At what biaxial strain in the (001) plane does the density of states near the Fermi level of TiTaNbCo9 (P4mm) reach 1.162 states/eV per atom, within 0.004 states/eV per atom? Calculations with PBE in GPAW answer the question. Runs were possible at a fixed set of values, namely -2, -1, 0, +1 and +2 %.

The first run, at 0 %, gives 1.180 states/eV per atom. The value is too high. One run cannot tell us the direction, so we try −2 % next. The result is 1.153 states/eV per atom. By a linear estimate, the target lies near −1.3 %. The next run uses the closest setting, −1 %. It returns 1.163 states/eV per atom. The value falls within the tolerance. With three runs, the search is complete.